Find, among 13 crystals that contain tin, one with a minimum direct gap of 1.24 eV within 0.10 eV. Each candidate is calculated in turn with r2SCAN+rVV10 in VASP 6.6.1. Before these calculations, the crystal structures were relaxed with r2SCAN. The table below lists the mean atomic mass of each candidate, known in advance.

| candidate | mean atomic mass (u) |
|---|---|
| Ba2SnO4 (I4/mmm) | 65 |
| SrSn2PbO6 (P-6m2) | 63 |
| Si3SnO8 (P3m1) | 28 |
| TiFe2Sn (Heusler) | 70 |
| CaSn2PbO6 (P4/mmm) | 58 |
| BeSnAs2 (I-42d) | 69 |
| SnSiO4 (I4_1md) | 35 |
| Ge3SnTe4 (C2/m) | 106 |
| KScSn2O6 (Amm2) | 42 |
| SnSiO4 (R-3m) | 35 |
| Sr2HfSnO6 (I4/m) | 57 |
| SiSn (wurtzite) | 73 |
| ZnHgSnTe3 (Cm) | 128 |

Earlier results for crystals that contain tin show mean atomic mass and minimum direct gap mostly moving in opposite directions: a higher mean atomic mass, a smaller minimum direct gap. The next candidate is chosen accordingly.

The search begins with Si3SnO8, giving 3.84 eV.

This is too high, so a crystal with a higher mean atomic mass comes next: SiSn, with a mean atomic mass of 73 u. It gives 0.43 eV.

A straight line through the last two results puts the target at a mean atomic mass of about 62 u. Of the crystals left, SrSn2PbO6 comes nearest (63 u), and it gives 3.09 eV.

A linear estimate places the target at about 70 u in mean atomic mass. Of the remaining crystals, TiFe2Sn (70 u) is nearest. Result: 0.40 eV.

The last two results, on a straight line, meet the target at a mean atomic mass of about 68 u. Nearest among those left: BeSnAs2, 69 u, giving 1.19 eV.

This is the one looked for. It agrees with 1.24 eV within the tolerance.